Searching point defects in crystals that contain tungsten for a target change in volume per atom

Target: a change in volume per atom of -0.37 %, within 0.06 %, among 9 point defects in crystals that contain tungsten. Candidates were calculated one by one with SevenNet-l3i5+D3(BJ) in SevenNet.

The table gives the distance to the site's neighbours of each candidate, taken from earlier calculations.

| candidate | crystal structure | defect | mean distance to neighbours (Å) |
|---|---|---|---|
| W2Mo2Se7S | Pm | As-doped, cell of 24 atoms | 2.54 |
| W2Se3S | P3m1 | Cl-doped, cell of 24 atoms | 2.48 |
| WMoTe2S2 | P3m1 | P-doped, cell of 24 atoms | 2.42 |
| WMoTeS3 | P3m1 | As-doped, cell of 24 atoms | 2.57 |
| W2TeS3 | R3m | Ga-doped, cell of 24 atoms | 2.61 |
| WMoTeSe3 | P3m1 | Br-doped, cell of 24 atoms | 2.60 |
| W2Mo2Te3S5 | P3m1 | As-doped, cell of 36 atoms | 2.58 |
| W3MoTe2Se6 | Pmm2 | I-doped, cell of 24 atoms | 2.71 |
| W4Te3Se5 | P3m1 | I-doped, cell of 36 atoms | 2.72 |

Earlier results for point defects in crystals that contain tungsten suggest that the change in volume per atom is mostly larger where the distance to the site's neighbours is larger, and the search uses this as a guide. Starting with I-doped W3MoTe2Se6, we obtain 0.70 %. Above the target, hence a smaller distance to the site's neighbours: Br-doped WMoTeSe3, with 2.60 Å, gives 0.59 %. The result is above the target, so we moved to As-doped W2Mo2Se7S, whose distance to the site's neighbours is smaller at 2.54 Å. It gives -0.19 %. The value is too high, so the next candidate, Cl-doped W2Se3S, has a smaller distance to the site's neighbours (2.48 Å). It yields -0.33 %. This meets the target of -0.37 %, so it is the crystal in question.